**Looking through crystals of two elements to match a required elastic constant C12**

The task was to find which of 13 crystals of two elements had an elastic constant C12 of 152 GPa, within 6 GPa. The elastic constant C12 was calculated with vdW-DF-cx in SIESTA for one candidate at a time. The following table gives the mean nearest-neighbour distance of the candidates, which had been calculated earlier.

```json
[
  {"candidate": "SnSe2", "structure": "R-3m", "mean nearest-neighbour distance (Å)": 2.756},
  {"candidate": "SnTe", "structure": "rock salt", "mean nearest-neighbour distance (Å)": 3.182},
  {"candidate": "NaBr", "structure": "rock salt", "mean nearest-neighbour distance (Å)": 3.000},
  {"candidate": "GaN", "structure": "wurtzite", "mean nearest-neighbour distance (Å)": 1.962},
  {"candidate": "PtTe2", "structure": "CdI2 type", "mean nearest-neighbour distance (Å)": 2.732},
  {"candidate": "TiO2", "structure": "rutile", "mean nearest-neighbour distance (Å)": 1.951},
  {"candidate": "NiCl2", "structure": "R-3m", "mean nearest-neighbour distance (Å)": 2.377},
  {"candidate": "Rh2Sb", "structure": "antifluorite", "mean nearest-neighbour distance (Å)": 2.613},
  {"candidate": "InSe", "structure": "R3m", "mean nearest-neighbour distance (Å)": 2.680},
  {"candidate": "Mg2Ge", "structure": "antifluorite", "mean nearest-neighbour distance (Å)": 2.785},
  {"candidate": "Si3Sn", "structure": "P-4m2", "mean nearest-neighbour distance (Å)": 2.456},
  {"candidate": "ScIn3", "structure": "Cu3Au type", "mean nearest-neighbour distance (Å)": 3.168},
  {"candidate": "LaSc3", "structure": "Fm-3m", "mean nearest-neighbour distance (Å)": 3.246}
]
```

Since earlier results for crystals of two elements mostly paired a larger mean nearest-neighbour distance with a lower elastic constant C12, this was used to decide which candidate to try.

I started with InSe, which gave 20 GPa. This was too low, so a crystal with a smaller mean nearest-neighbour distance was chosen next: GaN, whose mean nearest-neighbour distance was 1.962 Å. It gave 126 GPa. The value was too low. The next candidate therefore had a smaller mean nearest-neighbour distance: TiO2, with 1.951 Å, which gave 216 GPa. After three runs, the search ended without a match. Based on the results so far and the rule that guided the search, the wanted crystal should have had a mean nearest-neighbour distance between 1.951 Å and 1.962 Å, but none of the untried candidates fell in that range. The closest result was that of GaN, at 126 GPa.